The pressure of Mn (fcc) should come to 0 GPa, within 2 GPa. The question is which volume per atom achieves this, and RPBE calculations in the unnamed plane-wave code settle it. The calculations could be run only at 10.097, 10.536, 10.975 and 11.414 Å³.

A first run at 10.097 Å³ returns 26 GPa.

The result is too high. Basic physics says that a smaller volume means a higher pressure. This makes 10.536 Å³ the sensible next setting. It returns 12 GPa.

By a linear estimate, the target lies near 10.91 Å³. The next run uses the closest setting, 10.975 Å³. It returns 0 GPa.

The value falls within the tolerance. With three runs, the search is complete.